Among 16 crystals of three elements, we look for one whose longitudinal speed of sound comes to 4.750 km/s, allowing 0.200 km/s either way. We calculate the longitudinal speed of sound with PBEsol in the unnamed plane-wave code, one crystal at a time. The table below lists the mean atomic mass of each candidate, which is already known:

<table>
<tr><th>candidate</th><th>structure</th><th>mean atomic mass (u)</th></tr>
<tr><td>AlGa4P5</td><td>R3m</td><td>46.1</td></tr>
<tr><td>Ta2NbW5</td><td>I4/mmm</td><td>171.8</td></tr>
<tr><td>WSi3C4</td><td>P3m1</td><td>39.5</td></tr>
<tr><td>ZnGaAu</td><td>half-Heusler</td><td>110.7</td></tr>
<tr><td>SrCd2O3</td><td>Immm</td><td>60.1</td></tr>
<tr><td>Si3Ge3N8</td><td>R-3m</td><td>29.6</td></tr>
<tr><td>TiWC2</td><td>Pmm2</td><td>63.9</td></tr>
<tr><td>TaW3Mo</td><td>Fmm2</td><td>165.7</td></tr>
<tr><td>In7Sb3As4</td><td>R3m</td><td>104.9</td></tr>
<tr><td>Ta2AlCu</td><td>P4/mmm</td><td>113.1</td></tr>
<tr><td>Al5AsP4</td><td>I-4</td><td>33.4</td></tr>
<tr><td>WMo3N4</td><td>P6_3mc</td><td>66.0</td></tr>
<tr><td>CdPbP2</td><td>I-42d</td><td>95.4</td></tr>
<tr><td>Ga2CoNi</td><td>P4mm</td><td>64.3</td></tr>
<tr><td>TaAgS3</td><td>R3c</td><td>77.0</td></tr>
<tr><td>Ta2Si3Ge</td><td>Amm2</td><td>86.5</td></tr>
</table>

Let us use what is already known about crystals of three elements. For these crystals, earlier results show that a higher mean atomic mass mostly comes with a lower longitudinal speed of sound, and this helps us decide which candidate to try.

1. We begin the search with WSi3C4. The result is 8.427 km/s.
2. To bring the value down, a crystal with a higher mean atomic mass is needed. Ta2AlCu, with a mean atomic mass of 113.1 u, gives 4.747 km/s.

That is within the tolerance, which means we have found the crystal we wanted.